The task is to find, among 13 crystals that contain gallium, a crystal with a minimum direct gap of 0.838 eV give or take 0.100 eV. We work through the candidates one by one, using PBE in GPAW. The atomic positions and cell shapes were relaxed in advance, using PBEsol. The mean atomic mass of the candidates is already available and is listed here.

\begin{tabular}{lrr}
\hline
candidate & structure & mean atomic mass (u) \\
\hline
Sc2Al3Ga2N7 & Cm & 29.17 \\
AlGaO3 & R3 & 28.94 \\
Al4GaInN6 & P3m1 & 31.38 \\
GaInB2N4 & I-4 & 32.77 \\
Al2Ga2SiO8 & C2/m & 26.88 \\
Al2GaBN4 & P3m1 & 23.82 \\
GaIn3P4 & P-43m & 67.26 \\
AlGaIn2O6 & P-6m2 & 42.23 \\
YGa4BN6 & P3m1 & 38.55 \\
NbGaO4 & Cmmm & 37.77 \\
Ga4As3P & Pmm2 & 66.83 \\
Al3Ga2InP6 & Cm & 43.42 \\
GaAl3N4 & C2/m & 25.84 \\
\hline
\end{tabular}

Earlier results show that, for crystals that contain gallium, the minimum direct gap is mostly smaller where the mean atomic mass is higher. This is the rule we use to pick candidates.

The search opens with Al3Ga2InP6, whose calculated minimum direct gap is 1.730 eV. We are too high, which points to a crystal with a higher mean atomic mass. With 66.83 u, Ga4As3P fits, and it gives 0.858 eV. With that, this crystal meets the target of 0.838 eV, and no further candidates need checking.